**Finding the biaxial strain in the (001) plane that gives GaP (zinc blende) the wanted minimum direct gap**

For GaP (zinc blende) we search for the biaxial strain in the (001) plane that gives a minimum direct gap of 1.766 eV within 0.010 eV. Each run is a PBE+D3 calculation in Quantum ESPRESSO. The setup allows runs at -0.75, 0, +0.75 and +1.5 % and at nothing in between.

At 0 % the result is 1.719 eV. We are below the target and do not yet know which way to move. So the next run is at +1.5 %, which gives 1.480 eV. The last step went the wrong way, so we go to the other side, to -0.75 %. It gives 1.760 eV. This is close enough to the target of 1.766 eV, and the search stops after three runs.